This section seeks the share of O replaced by S that brings the volume per atom of PbO (Pbcm) to 19.3 Å³, within 0.4 Å³. The calculations are done with r2SCAN+rVV10 in the unnamed code. Within this work, runs are possible at 0, 25, 50 and 100 % and at no other settings.

A first run is made at 25 % and gives 22.1 Å³.
One run does not reveal in which direction a lower value lies, so a second run is made at 50 %. The result is 24.0 Å³.
Going the other way, the next run is at 0 % and gives 19.2 Å³.
The tolerance is satisfied at this point, which concludes the search.

All of the runs described so far are summarised below, in the sequence in which they were performed.

| share replaced (%) | volume per atom (Å³) |
|---|---|
| 25 | 22.1 |
| 50 | 24.0 |
| 0 | 19.2 |